We look for the biaxial strain in the (001) plane at which PbTiO3 (P4mm) has a density of 7.958 g/cm³, within 0.007 g/cm³, using PBEsol+U in Quantum ESPRESSO. Only the settings 0, +0.8, +1.6 and +2.4 % are available for runs.

The first run, at 0 %, gives 8.101 g/cm³. Our value is too high. It is known that stretching a crystal usually lowers its density. Following that, we try +0.8 % and obtain 8.069 g/cm³.

Still short of the target, so we move on to +2.4 %, which gives 7.960 g/cm³. This meets the target of 7.958 g/cm³ within the tolerance, so no further runs are needed. In total the search took three runs.

The following table gives each of these runs in turn, from first to last.

| strain (%) | density (g/cm³) |
|---|---|
| 0 | 8.101 |
| 0.8 | 8.069 |
| 2.4 | 7.960 |